At which thickness of a film with (110) faces does the ionisation energy of GaP (zinc blende) come to 5.691 eV, within 0.020 eV? This is determined here with PBE calculations carried out in CP2K. Structural relaxation had been carried out with PBEsol before the properties were calculated. For this question, the available settings are 3.9, 7.7, 11.6 and 15.4 Å. Runs at any setting in between cannot be made.

The search begins at 15.4 Å, where the result is 5.338 eV. The search began at one of the two extreme settings, and the value obtained there was too low. This leaves only the settings on a single side as options, and 11.6 Å was run next. It gave 5.353 eV. The direction of the last step was right, but its size was not sufficient. At 7.7 Å, further along, the calculation gives 5.404 eV. This moved towards the target without reaching it. Continuing in the same direction, a run at 3.9 Å gives 5.689 eV. The value now agrees with the target of 5.691 eV within the tolerance, and the search is complete after four runs.